**Which of the crystals of four elements has the desired effective hole mass**

Among 9 crystals of four elements, the task is to identify a crystal whose effective hole mass equals 0.67 mₑ within 0.05 mₑ. Each candidate in turn is calculated with r2SCAN in VASP. All structures entering these calculations had previously been relaxed with PBEsol. Earlier calculations provide the minimum direct gap of each candidate, and the table below summarises them.

```
candidate    structure  minimum direct gap (eV)
LaSc2AlO6        P-3m1                    3.672
Al2GaIn2N5         R3m                    1.136
GePbB2O6           R-3                    4.904
Cs2Pb2I3Cl3      P-4m2                    1.883
AlBAsN             R3m                    1.007
ScAl2InSb4        Pmm2                    1.184
NbInPb2O6       P4/mmm                    2.039
HfSiGe2O8         P3m1                    3.983
Be3Cd3SeS5        P3m1                    2.186
```

Among crystals of four elements, earlier results show that those with a larger minimum direct gap mostly also have a larger effective hole mass. This trend guided the choice of candidates.

The search begins with ScAl2InSb4, for which the calculation gives 0.32 mₑ.

This is too low, so a crystal with a larger minimum direct gap is tried next: NbInPb2O6, whose minimum direct gap is 2.039 eV. It gives 0.67 mₑ.

This crystal therefore meets the target of 0.67 mₑ, and no further candidates need to be examined.